The question is at which biaxial strain in the (11-20) plane the minimum direct gap of LiO (P6_3/mmc) reaches 5.285 eV, within 0.020 eV. It is answered by calculations with G0W0@PBE in VASP 6.6.1. The geometries on which these values rest were obtained by relaxation with PBEsol. At settings other than -3, -1.5, 0, +1.5 and +3 %, no runs could be done.

The search begins at 0 %, where the result is 5.326 eV. The result exceeds the target, and one run alone does not show which way the setting should change. A second run at −1.5 % gives 5.413 eV. The step was in the wrong direction. Going to the opposite side, at +1.5 %, gives 5.224 eV. The target of 5.285 eV falls between the results for 0 % and +1.5 %, two adjacent settings, and outside the tolerance of both. The result for 0 %, 5.326 eV, is the closer. Connecting the two results by a straight line gives about +0.6 % as the point where the target is reached.